Finding the biaxial strain in the (0001) plane that gives AlBiO3 (R3c) a target mean nearest-neighbour distance

At what biaxial strain in the (0001) plane does the mean nearest-neighbour distance of AlBiO3 (R3c) come to 1.9750 Å, within 0.0009 Å? To find out, we ran PBEsol calculations in VASP at several settings. The settings open to us are -2.25, -1.5, -0.75 and 0 %, and no runs are possible in between.

Starting from −0.75 %, the result is 1.9683 Å. Our current value is too low. Physics points the way here: stretching a crystal usually moves its atoms apart. Following that, we moved to 0 % and obtained 1.9745 Å. That is close enough to the target of 1.9750 Å, and no further runs are needed.